Tuning the lattice parameter c of BeAl (WC type) by pressure

This search looks for the pressure at which BeAl (WC type) has a lattice parameter c of 4.011 Å, within 0.005 Å. Each run uses r2SCAN in VASP. Runs are available only at 0, 2, 4, 6 and 8 GPa.

The first setting is 0 GPa. It gives 4.050 Å. The last result was too high. The next setting was chosen on the side indicated by a known effect. That effect is that pressure usually shortens the lattice parameters. With 4 GPa, the value is 3.996 Å. From a straight line through the last two runs, the target lies at about 2.9 GPa. At 2 GPa, the nearest setting, the result is 4.021 Å. The settings 2 GPa and 4 GPa are neighbours. The target of 4.011 Å lies between their results. Neither result is within the tolerance. The closer one is 2 GPa, with 4.021 Å. A straight line between the two results reaches the target at about 2.8 GPa.